# Which strain along [110] under uniaxial stress gives Ir (fcc) the wanted Fermi velocity

Here is how I found the strain along [110] under uniaxial stress at which Ir (fcc) has a Fermi velocity of 10.218 ×10⁵ m/s, to within 0.006 ×10⁵ m/s. All runs were done with HISS in the unnamed code. Before these calculations, the structures were relaxed with r2SCAN. Bear in mind that the calculations can be set up at -0.8, 0, +0.8 and +1.6 % and at no other settings.

The first run, at +1.6 %, gave 10.110 ×10⁵ m/s. Since the starting run sat at the extreme end of the range and its result was already too low, the search could only move the other way. I tried +0.8 % next and got 10.169 ×10⁵ m/s.

On a straight line through the previous two points the target falls at about +0.14 %. Taking the nearest setting, 0 %, gave 10.214 ×10⁵ m/s. Since this lies within the tolerance, the search was complete after three runs.

To keep things in one place, I have collected all of those runs below, in the order they were made.

```
strain (%)  mean Fermi velocity (×10⁵ m/s)
1.6                                 10.110
0.8                                 10.169
0                                   10.214
```